## Selecting by band gap among crystals that contain sulfur

In this section I look among 11 crystals that contain sulfur for one whose band gap is 4.55 eV, to within 0.10 eV. Each candidate was calculated in turn with vdW-DF, using SIESTA 5.4.2. The candidates and their known mean atomic masses are as follows.

```
candidate  structure  mean atomic mass (u)
Ba3WS6         Fm-3m                  78.8
Li4GeS3O      Cmc2_1                  23.6
ZrSiS         P4/nmm                  50.5
LaAuS2          Pnnm                 100.0
OsS2            Pa-3                  84.8
Li8Ge2SO7         Pm                  19.2
LiBS2            R3m                  20.5
NbWS4          P-6m2                  67.5
KPH2SO3           Cm                  19.0
Li4GeS2O2       Cmcm                  21.8
CdHgSeS         P3m1                 106.0
```

To choose among the candidates, I rely on a trend seen in earlier results for crystals that contain sulfur: where the mean atomic mass is higher, the band gap is mostly smaller. The search starts with Li8Ge2SO7. Its band gap is 2.59 eV. The result is below the target. Moving to a lower mean atomic mass, I took KPH2SO3, at 19.0 u, which gives 4.49 eV. This crystal is the one sought, and two runs were enough to find it.